This section finds the strain along [0001] under uniaxial stress giving Mg2ZnO3 (P-3m1) a band gap of 5.12 eV, within 0.01 eV, using HSE06@PBE calculations in GPAW. Structure relaxation was carried out with r2SCAN prior to the calculations reported here. The data set contains runs at -1.6, -0.8, 0, +0.8 and +1.6 % and at no other settings.

A first calculation at 0 % gives 5.00 eV. Since the result falls short of the target and one run cannot show the trend, +0.8 % is tried next. Result: 4.94 eV. A straight line through the last two runs reaches the target at about -1.60 %. The nearest available setting is -1.6 %, which gives 5.12 eV. This is within the tolerance, and the search ends.